**Screening crystals of space group R-3m that contain nitrogen by minimum direct gap**

The search asks which of 13 crystals of space group R-3m that contain nitrogen has a minimum direct gap of 2.45 eV, within 0.06 eV. The minimum direct gap is calculated with PBEsol in FLEUR MaX-R8.1, one candidate at a time. The calculations start from crystal structures that had previously been relaxed with r2SCAN. For every candidate, the mean atomic mass is known in advance and is listed in the following table.

| candidate | mean atomic mass (u) |
|---|---|
| MgZrN2 | 35.89 |
| Ba2BrN | 92.14 |
| Sc3AlN4 | 27.23 |
| ZrPbN2 | 81.61 |
| Y3InN4 | 54.70 |
| ScGaN2 | 35.67 |
| MgHfN2 | 57.70 |
| Ba2NCl | 81.03 |
| Y3GaN4 | 49.06 |
| LiTaN2 | 53.98 |
| ScAlN2 | 24.99 |
| Sc4InN5 | 36.47 |
| MgTiN2 | 25.05 |

Earlier results for crystals of space group R-3m that contain nitrogen show that those with a higher mean atomic mass mostly have a smaller minimum direct gap, and this guided the choice of candidates. The first candidate is Sc3AlN4, which gives 1.43 eV. The value falls short, so ScAlN2 is calculated next, as its mean atomic mass of 24.99 u is lower. This gives 2.46 eV. This crystal is therefore the one the search was looking for, found after two runs.